Among 14 crystals of two elements, a crystal with a density of 5.40 g/cm³ ± 0.40 g/cm³ is sought. Candidates are calculated one after another using VASP at the PBEsol level.

The mean atomic mass is known for all candidates, as shown in the table.

<table>
<tr><th>candidate</th><th>structure</th><th>mean atomic mass (u)</th></tr>
<tr><td>PtP</td><td>zinc blende</td><td>113.03</td></tr>
<tr><td>PtS2</td><td>P6_3mc</td><td>86.40</td></tr>
<tr><td>BN</td><td>CsCl type</td><td>12.41</td></tr>
<tr><td>In3As</td><td>Cu3Au type</td><td>104.85</td></tr>
<tr><td>PtAs2</td><td>Pa-3</td><td>114.97</td></tr>
<tr><td>YIn</td><td>CsCl type</td><td>101.86</td></tr>
<tr><td>K3Na</td><td>Fm-3m</td><td>35.07</td></tr>
<tr><td>Ag2O</td><td>Pn-3m</td><td>77.25</td></tr>
<tr><td>CoPd3</td><td>Cu3Au type</td><td>94.55</td></tr>
<tr><td>TiOs3</td><td>Cu3Au type</td><td>154.64</td></tr>
<tr><td>MgO</td><td>P-3m1</td><td>20.15</td></tr>
<tr><td>InSb3</td><td>Fm-3m</td><td>120.03</td></tr>
<tr><td>NaPt</td><td>WC type</td><td>109.04</td></tr>
<tr><td>W3N4</td><td>Pm-3m</td><td>86.79</td></tr>
</table>

In earlier results for crystals of two elements, the mean atomic mass and the density mostly rise together: a higher mean atomic mass goes with a higher density. This trend is used in selecting the next candidate.

1. A first calculation for TiOs3 gave a density of 18.07 g/cm³.
2. Since the value was above the target, K3Na was tried next, with a lower mean atomic mass of 35.07 u. The result was 0.97 g/cm³.
3. Joining the last two results by a straight line, the target corresponds to a mean atomic mass of approximately 66.05 u. The calculation for Ag2O, the nearest remaining candidate at 77.25 u, gave 7.40 g/cm³.

The search was ended without a match. On the basis of the results so far and the rule that guided the search, the wanted crystal is expected to have a mean atomic mass between 35.07 u and 77.25 u, but none of the untried candidates falls in that range. The closest result was obtained for Ag2O, at 7.40 g/cm³.